Which of 11 crystals of space group Pm-3n has a density of states near the Fermi level within 0.02 states/eV per atom of 1.40 states/eV per atom? Candidates are calculated one by one with PBE in FLEUR. Before the present calculations, each structure was relaxed with r2SCAN. Known values of mean atomic mass for all candidates are listed here.

| candidate | mean atomic mass (u) |
|---|---|
| Ta3Ga | 153.14 |
| Nb3Au | 118.92 |
| V3Pb | 90.01 |
| V3Ge | 56.36 |
| Ti3Sb | 66.34 |
| V3Ga | 55.64 |
| Nb3In | 98.38 |
| V3Si | 45.23 |
| V3Sn | 67.88 |
| GaRe3 | 157.09 |
| V3Au | 87.45 |

The candidates are crystals of space group Pm-3n. For such crystals of space group Pm-3n, earlier results link a higher mean atomic mass with a lower density of states near the Fermi level in most cases. The choice relies on this link.

For the first candidate, V3Au, the density of states near the Fermi level comes out as 1.78 states/eV per atom.

Above target. Next is Ta3Ga, chosen for its higher mean atomic mass (153.14 u), with the result 1.41 states/eV per atom.

This crystal meets the target, which ends the search.